We go through 11 crystals of three elements one at a time, computing the minimum direct gap with r2SCAN in the unnamed plane-wave code, until one lands within 0.2 eV of 7.1 eV.

Below, the table gives each candidate with its formation energy from earlier calculations.

```
candidate         formation energy (eV/atom)
Sc3GaN4 (P4/mmm)                     −1.6466
Si3CO8 (C2)                          −2.4556
MgHg2Te3 (P3m1)                      −0.4779
InBiO2 (P4mm)                        −1.1654
MgZrO3 (R3c)                         −3.3896
TaVO4 (Cmc2_1)                       −2.7591
KInTe2 (I4/mcm)                      −0.8930
ThRb2F6 (P-62m)                      −3.8801
TiSiO4 (I-4m2)                       −3.0208
Al3InN4 (Pm-3m)                      −0.8028
MgNb2S4 (Pnnm)                       −1.4693
```

For crystals of three elements, earlier results link a higher formation energy to a smaller minimum direct gap in most cases. That guides which candidate comes next.

1. MgZrO3 goes first, with a minimum direct gap of 5.3 eV.
2. We need a higher value and turn to ThRb2F6, with a lower formation energy of −3.8801 eV/atom. It returns 7.2 eV.

The result meets the target of 7.1 eV, so this crystal is the answer.